**Finding the pressure that sets the lattice parameter c of LuTiSeO6 (P312)**

This search looks for the pressure at which LuTiSeO6 (P312) has a lattice parameter c of 4.71 Å, within 0.01 Å. Each run uses SevenNet-l3i5 in SevenNet. Runs are available only at 0, 4, 8 and 12 GPa.

The first setting is 0 GPa. It gives 4.82 Å. The last result was too high. The next setting was chosen on the side indicated by a known effect. That effect is that pressure usually shortens the lattice parameters. With 8 GPa, the value is 4.71 Å. This is within the tolerance of the target, so the search stops.